The task is to find the strain along [001] under uniaxial stress at which Ta4WC5 (I4/m) has a volume per atom of 11.42 Å³, to within 0.02 Å³. The volume per atom is calculated with PBE in VASP 6.6.1. The available settings are 0, +1.5, +3 and +4.5 %, and no other values can be run.

We start at 0 %. The result is 11.08 Å³. It is known that stretching a crystal usually gives it more volume. Since the value so far is too low, this points the search toward +1.5 %, and that setting gives 11.18 Å³.

From a straight line through the two latest points, the target should be near +5.1 %. At +4.5 %, the nearest possible setting, we get 11.41 Å³. That result is close enough to 11.42 Å³, and the search stops after three runs.